Screening crystals that contain germanium for a target band gap

revPBE calculations in SIESTA 5.4.2, one candidate at a time, seek a band gap of 3.062 eV (within 0.200 eV) among 16 crystals that contain germanium. The crystal structures were relaxed beforehand with PBEsol. Known mean atomic mass of the candidates:

| candidate | mean atomic mass (u) |
|---|---|
| Si3GeO8 (Cmmm) | 23.7 |
| HfCuGe (I4/mmm) | 104.9 |
| Si4GePbN8 (F-43m) | 36.0 |
| HfTiSiGeO8 (Pm) | 37.9 |
| MnNiRhGe (F-43m) | 72.3 |
| Si2GeN4 (spinel) | 26.4 |
| Sc2SiGeO7 (Cm) | 27.5 |
| Nb4GeC3 (P6_3/mmc) | 60.0 |
| SiGe3O8 (Cmmm) | 31.2 |
| Co3W3SiGe2 (P-6) | 100.2 |
| HfSiGe2O8 (Pm) | 40.0 |
| Si6GeSn2C7 (P3m1) | 35.2 |
| Si7Ge (Pmm2) | 33.7 |
| GeTe (R3m) | 100.1 |
| Ga2SiGeO7 (Cm) | 32.0 |
| ZnGeN2 (Pna2_1) | 41.5 |

For crystals that contain germanium, earlier results link a higher mean atomic mass mostly to a smaller band gap. The search uses this to choose candidates.

Starting with HfTiSiGeO8 gives 1.829 eV.

To bring the value up, Si3GeO8 with a lower mean atomic mass (23.7 u) is calculated next: 3.833 eV.

By a straight line through the last two results, the target lies at a mean atomic mass of about 29.2 u. Sc2SiGeO7 (27.5 u) is nearest and yields 4.492 eV.

The result for Sc2SiGeO7 goes the wrong way, showing that mean atomic mass is not all that counts. The search continues. To bring the value down, Si4GePbN8 with a higher mean atomic mass (36.0 u) is calculated next: 1.977 eV.

A straight line through the last two points calls for a mean atomic mass of about 32.3 u. Ga2SiGeO7, whose mean atomic mass is 32.0 u, comes nearest and gives 3.146 eV.

With the result inside the tolerance of the target, this crystal is the one sought. The search took five runs.